**Finding a crystal with a given band gap among crystals that contain sulfur**

We now ask which of 10 crystals that contain sulfur has a band gap of 0.6 eV, within 0.1 eV, calculating the band gap for one candidate at a time with HSE06 in VASP 6.6.1. The geometries entering these calculations come from a prior relaxation with PBE. We already know the mean atomic mass of all the candidates, and it is given in the following table.

```
candidate           mean atomic mass (u)
Zn2SeS (P3m1)                         60
LaAgSO (P3m1)                         74
ZrS (rock salt)                       62
NaBiS2 (I4_1/amd)                     74
LuHS (P4/nmm)                         69
SnBi2Te2S2 (I-4m2)                   122
ZnHgTeS (P3m1)                       106
Li2CuTeS3I (Cm)                       54
MnS (I-4m2)                           43
Na2Sb2TeS3 (Cm)                       64
```

Our choice is guided by earlier results for crystals that contain sulfur, in which a higher mean atomic mass mostly went along with a smaller band gap.

The first candidate is LaAgSO, and the calculation gives a band gap of 1.1 eV.

This is too high, so a crystal with a higher mean atomic mass is chosen next: ZnHgTeS, with a mean atomic mass of 106 u. It gives 0.5 eV.

With this result inside the tolerance, we have found the crystal we were looking for.